Among 13 crystals that contain nickel, one with a maximum zone-centre phonon frequency without LO shift of 279.8 cm⁻¹, within 4.0 cm⁻¹, is sought. Each candidate gets its own MACE-MPA-0 calculation in MACE.

The mean atomic mass is already known for every candidate and is listed below.

\begin{tabular}{lr}
\hline
candidate & mean atomic mass (u) \\
\hline
Mn2Ni3Ag3 (P-4m2) & 76 \\
Mn2Fe3Ni7 (Pmmm) & 57 \\
FeNi2Si (Heusler) & 50 \\
Ni3Ag2Sn2 (Cm) & 90 \\
Ni2PtSi (Pmma) & 85 \\
FeCo2Ni4Pt (P4mm) & 75 \\
LiNi3Cu3Ge (Amm2) & 56 \\
Fe7NiPt8 (Cmmm) & 126 \\
ZrHfNi8As4 (Cmmm) & 74 \\
Fe2CoNi2 (I4mm) & 58 \\
Fe3Ni8Pt (C2/m) & 69 \\
InNi2Sb (Heusler) & 88 \\
Co5NiIr2 (C2/m) & 92 \\
\hline
\end{tabular}

Among crystals that contain nickel, a higher mean atomic mass has mostly gone with a lower maximum zone-centre phonon frequency without LO shift in earlier results, so that guides which candidate to try.

A first calculation for Ni3Ag2Sn2 gives 214.9 cm⁻¹. That is below the target, so the next candidate should have a lower mean atomic mass: Fe3Ni8Pt, whose mean atomic mass is 69 u. It gives 279.0 cm⁻¹. Found after two runs: this crystal is within the tolerance of the target value.